**Tuning the minimum direct gap of NaF (rock salt) by biaxial strain in the (001) plane**

At which biaxial strain in the (001) plane does the minimum direct gap of NaF (rock salt) reach 11.17 eV, within 0.02 eV? This was determined by G0W0@LDA calculations in ABINIT. Structural relaxation was carried out beforehand with PBEsol, and the resulting structures were used without further change. Runs can be carried out at -1.6, -0.8, 0, +0.8 and +1.6 % and at no other settings.

The value obtained at 0 %, the starting point, is 11.10 eV. A second run at +1.6 % is needed to find the direction, since the value so far is too low. It returns 10.93 eV.

A linear estimate from the last two results places the target near -0.66 %, so the next run is made at -0.8 %, yielding 11.17 eV. The result is within the tolerance, so no further runs are needed. The search required three runs in total.